The question was which of these 11 crystals that contain germanium reaches a minimum direct gap of 2.00 eV, give or take 0.10 eV. I worked through them one by one with r2SCAN+D3(BJ) in GPAW. All structures had been relaxed with PBEsol first, and I used them as they were. The mean atomic mass is already known for every candidate, and I list it below.

| candidate | structure | mean atomic mass (u) |
|---|---|---|
| Li2GeO3 | Cmc2_1 | 22.4 |
| ZnCdGe2O6 | R3 | 41.9 |
| GeC | R-3m | 42.3 |
| SiGe3O8 | Immm | 31.2 |
| Cs2Ge2Br3Cl3 | Cm | 75.7 |
| Si2GeN4 | P2_1/m | 26.4 |
| GeO2 | P3_221 | 34.9 |
| In2SiGeO7 | Cm | 40.2 |
| SiGeO4 | P2_1 | 27.5 |
| SiGeO4 | P6_3 | 27.5 |
| MgGeN2 | I-42d | 31.2 |

Among crystals that contain germanium, a higher mean atomic mass has mostly gone with a smaller minimum direct gap in earlier results. I let that steer which candidate to try.

First up was SiGeO4 (P6_3), at 5.18 eV.

The result exceeded the target, and a candidate with a higher mean atomic mass was chosen, Cs2Ge2Br3Cl3 at 75.7 u. This gave 0.97 eV.

That was too low. I tried GeC next, with a mean atomic mass of 42.3 u, which is lower, and found 1.96 eV.

That makes this the crystal I was after, matching 2.00 eV closely enough.